## Finding the biaxial strain in the (100) plane that gives Si2GeN4 (Pm) a chosen minimum direct gap

The question here is at which biaxial strain in the (100) plane the minimum direct gap of Si2GeN4 (Pm) reaches 3.495 eV, within 0.006 eV. I answered it with PBE calculations in VASP 6.6.1. Results can be computed for -2.4, -1.6, -0.8 and 0 %, but not for any other setting.

The search begins at 0 %. Here the result is 3.431 eV.

The first result, taken at the outermost setting, was under the target. The search can only move one way from there, so -0.8 % followed, giving 3.495 eV. This result is within the tolerance of the target. The search ends here.